**A screen of crystals that contain magnesium by formation energy**

To find which of 8 crystals that contain magnesium reached a formation energy of −1.6139 eV/atom, within 0.0500 eV/atom, candidates were calculated singly with MACE-MPA-0+D3(BJ) in MACE. For each candidate, the volume per atom was known from previous calculations. These values are collected in the following table.

| candidate | structure | volume per atom (Å³) |
|---|---|---|
| MgSn5O6 | Cm | 17.9 |
| MgZn3CdSe5 | R3m | 24.6 |
| CaMg7Si4 | P-43m | 21.3 |
| MgCd3Se2S2 | Cmm2 | 26.3 |
| MgZnO2 | P-3m1 | 9.7 |
| MgZn4Te5 | R3m | 29.5 |
| MgCdSeS | P3m1 | 25.7 |
| MgZnCd2Se4 | Pm | 26.6 |

Among crystals that contain magnesium, a larger volume per atom had mostly gone together with a higher formation energy in earlier results. The search made use of this. The first candidate was MgZn4Te5, with a formation energy of −0.4587 eV/atom. With the result too high, the next pick was CaMg7Si4, whose volume per atom was smaller at 21.3 Å³. It gave −0.1531 eV/atom. The value for CaMg7Si4 ended up further from the target, so the volume per atom evidently did not settle everything. The search proceeded. Since the value was above the target, MgZnO2 was tried next, with a smaller volume per atom of 9.7 Å³. The result was −2.2262 eV/atom. That was too low, so the next candidate had a larger volume per atom: MgSn5O6, with 17.9 Å³. It gave −1.6364 eV/atom. The match was close enough to −1.6139 eV/atom, and the search among the crystals ended with this one.